This entry determines, by PBE0@PBE calculations in GPAW, the biaxial strain in its plane at which GeSnSe4 (single layer) attains a band gap of 1.532 eV within 0.004 eV. Before these calculations I relaxed the crystal structures with a different method, PBE. Only the settings 0, +0.8, +1.6 and +3.2 % are open to calculation.

I start at +1.6 % and obtain 1.587 eV. The value is above the target. A single run does not tell me the direction, so I try +3.2 % next and get 1.622 eV. A linear estimate from the last two runs puts the target near -0.91 %. I run at 0 %, the closest available setting, and get 1.535 eV. This meets the target of 1.532 eV within the tolerance, so no further run is needed.